Using AM05 in Quantum ESPRESSO, we searched among 8 crystals of four elements for one whose effective electron mass is 0.41 mₑ, allowing a deviation of 0.02 mₑ, and calculated the candidates one by one. Structural relaxation had already been carried out with LDA before these values were calculated. The minimum direct gap of each candidate is known from earlier calculations and is listed in the table below.

```
candidate	structure	minimum direct gap (eV)
RbKH4N2	Pm	2.43
Cs2NaAlF6	Fm-3m	7.65
Li2TaSbO6	R3	3.65
MgZn4SeS4	R3m	1.76
AlGa4As3P2	R3m	1.02
KTlH4N2	Pm	1.52
KNaH4N2	Pm	2.15
Cs2NaBiF6	Fm-3m	5.32
```

Within crystals of four elements, earlier results show the minimum direct gap and the effective electron mass rising together for the most part, with a larger minimum direct gap mostly meaning a larger effective electron mass, and this informed the order of the search. Our starting point was AlGa4As3P2, for which the calculation gave 0.09 mₑ. That was lower than wanted, so the search continued with RbKH4N2, which has a larger minimum direct gap at 2.43 eV. Its result was 0.41 mₑ. With this result the sought crystal had been found, and no further candidates were examined.